Looking through crystals that contain carbon for a suitable longitudinal speed of sound

There are 9 crystals that contain carbon to choose from, and the one wanted has a longitudinal speed of sound of 6.27 km/s, to within 0.20 km/s. Its longitudinal speed of sound is found by calculations with r2SCAN in GPAW, done for one candidate after another.

The following table gives the mean atomic mass of all candidates, which is known beforehand.

<table>
<tr><th>candidate</th><th>mean atomic mass (u)</th></tr>
<tr><td>HfC (NiAs type)</td><td>95</td></tr>
<tr><td>SiC (P3m1)</td><td>20</td></tr>
<tr><td>GeC (rock salt)</td><td>42</td></tr>
<tr><td>Ge5C3 (P-43m)</td><td>50</td></tr>
<tr><td>Si2SnC3 (P6_3mc)</td><td>35</td></tr>
<tr><td>SiC (zinc blende)</td><td>20</td></tr>
<tr><td>SnC (zinc blende)</td><td>65</td></tr>
<tr><td>GeC (wurtzite)</td><td>42</td></tr>
<tr><td>GeC (zinc blende)</td><td>42</td></tr>
</table>

For crystals that contain carbon, previous calculations suggest that a higher mean atomic mass usually goes together with a smaller value of the longitudinal speed of sound. The search made use of this trend.

1. Starting with GeC (wurtzite), the longitudinal speed of sound comes out as 8.39 km/s.
2. This is too high, so the next candidate has a higher mean atomic mass: SnC, with 65 u. It gives 6.23 km/s.

Since this lies within the tolerance, this crystal is the one being searched for.